This search goes through 15 crystals of space group C2/m one at a time, calculating the Young's modulus with PBE in the unnamed code, until one reaches 566.28 GPa within 20.00 GPa.

Earlier calculations give the volume per atom of each candidate:

| candidate | volume per atom (Å³) |
|---|---|
| Ba2LaSbO6 | 16.5 |
| Zr2V2WMo | 17.5 |
| Y2Sc3GaN6 | 12.4 |
| AgAuPd2 | 16.5 |
| V2Cd2O7 | 14.6 |
| Y2Sc3InN6 | 12.8 |
| YSc4N5 | 12.2 |
| WMo3N4 | 10.1 |
| InAg7O4 | 19.3 |
| Y2Sc3AlN6 | 12.1 |
| CaMg2AsN | 21.7 |
| W3Si4Ge2 | 14.3 |
| Na3LiH8Cl4O4 | 13.8 |
| Cs2LaYZn2Te6 | 39.0 |
| Ti2V2WMo | 16.0 |

Going by earlier results for crystals of space group C2/m, candidates with a larger volume per atom should mostly have a lower Young's modulus, so the choice is made on that basis.

First up is W3Si4Ge2: its Young's modulus comes out at 397.94 GPa. Since the value falls short, we chose WMo3N4, with a smaller volume per atom of 10.1 Å³, and obtained 563.87 GPa. This crystal matches the target of 566.28 GPa, and the search stops.